For MoTeSe (P-3m1), the number of layers giving a band gap of 0.43 eV, within 0.01 eV, was sought. The runs used PBE+D3(BJ) in VASP 6.6.1. Runs were available for 1, 2, 3 and 4 layers, and only for these.

Starting at 1 layer, the calculation returned 1.36 eV. The first run used a setting at one end of the range and gave a value that was too high. The search therefore moved to the only side left and tried 2 layers, which gave 0.57 eV. A further step in the same direction, to 3 layers, gave 0.43 eV. This lay close enough to 0.43 eV, and the search was ended after three runs.

The following table records every run in the order it was made.

```
layers,band gap (eV)
1,1.36
2,0.57
3,0.43
```